At what pressure does the density of KF (rock salt) come to 3.14 g/cm³ (within 0.03 g/cm³)? To find out, we ran r2SCAN calculations in GPAW. Runs can only be done at the following settings: 0, 4, 8 and 12 GPa.

At 0 GPa, the first calculation gives 2.58 g/cm³. Given that pressure raises the density, and with the last value too low, the search moves on to 4 GPa. That run gives 2.81 g/cm³. A linear estimate based on the last two runs lands at about 9.7 GPa. The run at the nearest setting, 8 GPa, gives 3.00 g/cm³. Drawing a straight line through the last two results puts the target near 10.9 GPa. We run the closest setting, 12 GPa, and get 3.15 g/cm³. This falls inside the tolerance, so the search is finished.